Selection of a crystal with a given formation energy from crystals of four elements

Among 12 crystals of four elements, a crystal with a formation energy of -2.95 eV/atom (tolerance 0.10 eV/atom) is sought. Candidates are calculated one after the other with OFR2 using VASP 6.6.1.

Earlier calculations have given the volume per atom for every candidate. These values are collected below.

```
candidate	structure	volume per atom (Å³)
Ba3CaRu2Se9	P-3m1	26.161
Hf2SiGeO8	I-4m2	11.093
Nb4Co4SiGe3	P-43m	14.864
ZrHfTi2N4	Pmm2	10.579
Nb2GaInO8	P2	11.329
AlBSbAs	R3m	21.076
LaLuAl2O6	P4/mmm	10.242
Ba2TiNbO6	Fm-3m	13.077
Lu4GeSnTe2	I-4	36.471
KSrZr2O6	P4/mmm	14.317
AlGaAg2S4	I-4	20.965
Zr3Al3PdRh2	P-62m	17.056
```

The choice is guided by earlier results for crystals of four elements, in which the formation energy is mostly higher where the volume per atom is larger. The first crystal calculated is Ba2TiNbO6, with a formation energy of -3.17 eV/atom. The value falls short of the target. Next, KSrZr2O6 is chosen for its larger volume per atom (14.317 Å³), and -2.96 eV/atom is obtained. The search is ended here, since this crystal is the one sought. It was found after two runs.